Screening crystals that contain arsenic for a wanted shear modulus

The task is to pick, from 13 crystals that contain arsenic, a crystal whose shear modulus is 20.19 GPa, within 1.00 GPa. The shear modulus is computed with PET-MAD-S 1.6 in UPET, one candidate after another.

For each candidate we already have the mean nearest-neighbour distance from earlier calculations:

```json
[
  {"candidate": "AlGa2SbAs2 (Imm2)", "mean nearest-neighbour distance (Å)": 2.50},
  {"candidate": "In5SbAs3P (R3m)", "mean nearest-neighbour distance (Å)": 2.63},
  {"candidate": "ScGaAsN (P3m1)", "mean nearest-neighbour distance (Å)": 2.12},
  {"candidate": "GaIn5Sb3AsP2 (Pm)", "mean nearest-neighbour distance (Å)": 2.61},
  {"candidate": "Al4In4Sb3AsP4 (R3m)", "mean nearest-neighbour distance (Å)": 2.47},
  {"candidate": "ScAlIn4As5N (P3m1)", "mean nearest-neighbour distance (Å)": 2.45},
  {"candidate": "Be2SiSnSb2As2 (P1)", "mean nearest-neighbour distance (Å)": 2.37},
  {"candidate": "Al4SbAs2P (P3m1)", "mean nearest-neighbour distance (Å)": 2.46},
  {"candidate": "BeGeAsP (I2_12_12_1)", "mean nearest-neighbour distance (Å)": 2.25},
  {"candidate": "In2AsP (R3m)", "mean nearest-neighbour distance (Å)": 2.58},
  {"candidate": "Mg3SbAs (C2/m)", "mean nearest-neighbour distance (Å)": 2.72},
  {"candidate": "NbMoAs2 (P2_1/m)", "mean nearest-neighbour distance (Å)": 2.54},
  {"candidate": "Al12SbAs9P2 (Pm)", "mean nearest-neighbour distance (Å)": 2.44}
]
```

For crystals that contain arsenic, earlier results show that those with a larger mean nearest-neighbour distance mostly have a lower shear modulus. That helps decide which candidate to try next. First up is Be2SiSnSb2As2, and its shear modulus is 41.24 GPa. Since the result is too high, I moved to a crystal with a larger mean nearest-neighbour distance, namely In2AsP (2.58 Å), which gives 26.40 GPa. Fitting a straight line to the last two results suggests a mean nearest-neighbour distance of about 2.67 Å. Among the remaining candidates, In5SbAs3P (2.63 Å) is nearest, and it gives 24.22 GPa. A linear estimate based on the last two results points to a mean nearest-neighbour distance of around 2.72 Å. I took Mg3SbAs, whose mean nearest-neighbour distance of 2.72 Å is closest, and got 19.77 GPa. So this is the one, and the search ends after four runs.